Aim: find the volume per atom at which BaRe (CsCl type) has a pressure of -2.6 GPa, within 0.2 GPa. Method: r2SCAN, run in the unnamed plane-wave code. The choice is restricted to 24.404, 25.421, 25.809, 25.929, 26.437 and 27.2 Å³.

The search begins at 25.421 Å³, which gives 0.0 GPa. 26.437 Å³ is tried next because the value so far is too high and a smaller volume means a higher pressure. The result is -1.7 GPa. Drawing a straight line through the last two results puts the target near 26.97 Å³. At 27.2 Å³, the nearest available, the value is -2.7 GPa. That meets the target of -2.6 GPa within the tolerance, so no further runs are needed.